Electron affinity as a selection criterion within sheets that contain strontium

The aim is to find, among 11 sheets that contain strontium, a crystal whose electron affinity is 4.395 eV to within 0.100 eV. The electron affinity was computed with PBEsol in VASP, one candidate at a time.

From earlier calculations, the band gap of each candidate is known. We list these values here.

```
candidate  band gap (eV)
SrPSe3             2.176
SrBi2Se4           1.148
SrBiS2F            0.783
SrSbSe2Cl          0.296
BaSrI2F2           4.338
SrBiTe2F           0.840
SrSbSe3            1.303
Sr3SO6             2.647
SrBiSe2F           0.730
SrIF               4.517
SrBiO2F            1.406
```

For sheets that contain strontium, earlier results indicate that the electron affinity is mostly smaller where the band gap is larger. The choice of candidates follows this trend.

A first calculation for BaSrI2F2 gives 2.448 eV.

This is below the target, so we turned to SrPSe3, whose band gap of 2.176 eV is smaller. Its result is 3.667 eV.

A linear estimate from the last two results places the target near a band gap of 0.885 eV. The closest remaining candidate is SrBiTe2F, at 0.840 eV, which gives 4.441 eV.

This crystal is the one we were looking for, and the search ends here.